At what biaxial strain in the (0001) plane is the strain normal to the plane of MoSeS (R3m) equal to -1.1 %, within 0.2 %? We answer with SevenNet-0+D3(BJ) runs in SevenNet 0.13.0. The search is restricted to -2, -1, +1 and +2 %, since no other settings can be run.

Run 1, at -2 %, gives 1.9 %. Because a crystal that is stretched in a plane usually gets thinner across it, a result that is too high calls for -1 % next. It gives 0.9 %. By a straight line through the last two runs, the target lies at about +1.0 %. Running +1 %, the closest available, yields -1.2 %. This matches -1.1 % within the tolerance, which ends the search.